Goal of this workflow: a band gap of 2.12 eV (within 0.05 eV) for CdSe (wurtzite), reached by adjusting the share of Cd replaced by Zn. Each run is a PBE0@PBE calculation in GPAW. Before these calculations, the crystal structures had been relaxed with PBEsol. You can choose from 0, 25, 50, 75 and 100 %. Other settings cannot be run.

The first run, at 75 %, gives 2.75 eV. We are above the target, but one run does not give us a slope. At 50 %, the next run gives 2.50 eV. Still short of the target after a step in the right direction. At 0 %, further along, the value is 2.12 eV. This meets the target within the tolerance. The search took three runs in total.

All runs are summarised in the following table, kept in the order in which they ran.

| share replaced (%) | band gap (eV) |
|---|---|
| 75 | 2.75 |
| 50 | 2.50 |
| 0 | 2.12 |